Finding the share of S replaced by Te that gives HfSO5 (Pnma) a target band gap

The target here is a band gap of 1.522 eV for HfSO5 (Pnma), accepted within 0.010 eV. Runs at different values of the share of S replaced by Te are calculated with PBE in Quantum ESPRESSO until one meets it. Calculations are possible at 0, 25, 50, 75 and 100 %. Settings in between these values are not covered.

The starting point is 25 %, and the result there is 1.776 eV. The value so far is too high, but one run gives no direction. A second run at 75 % gives 1.558 eV. The direction was right, and the next run goes further along it, to 100 %. The result there is 1.491 eV. At this point the search stops with no match. The results for 75 % and 100 % enclose the target of 1.522 eV, but both lie outside the tolerance, and no setting exists between them. The closest result belongs to 100 %, which gives 1.491 eV. A straight line through the two results meets the target at about 88 %.